Finding the pressure that gives KHF2 (I4/mcm) a chosen band gap

The pressure is varied for KHF2 (I4/mcm). The aim is a band gap of 7.85 eV, with a tolerance of 0.07 eV. SIESTA computes each run with PBEsol. The search is limited to the settings 0, 4, 8 and 16 GPa.

A run at 4 GPa comes first. It returns 7.55 eV. The value is too low. With one run, the direction is unclear. We add a run at 0 GPa, with result 7.10 eV. From the last two runs, a straight line gives about 6.7 GPa. We take 8 GPa, the nearest setting. It returns 7.90 eV. This is close enough. The search is complete after three runs.